Our aim is to tune the strain along [0001] under uniaxial stress until the mean nearest-neighbour distance of Si7PbC8 (P3m1) equals 1.876 Å within 0.002 Å, with every step computed using PBE in Quantum ESPRESSO. In answering it, we can draw only on calculations at -3, -2, -1 and 0 %, the settings at which runs are possible.

The search opens with a run at 0 %, and the result is 1.908 Å.

The result up to this point is too high. It is known that stretching a crystal usually moves its atoms apart, so the setting has to be shifted accordingly, and with -2 % the calculation gives 1.886 Å.

If the last two results are joined by a straight line, the target falls at about -2.9 %. The closest setting on offer is -3 %, which gives 1.876 Å.

This meets the target: at -3 % the result is 1.876 Å, reached after three runs in all.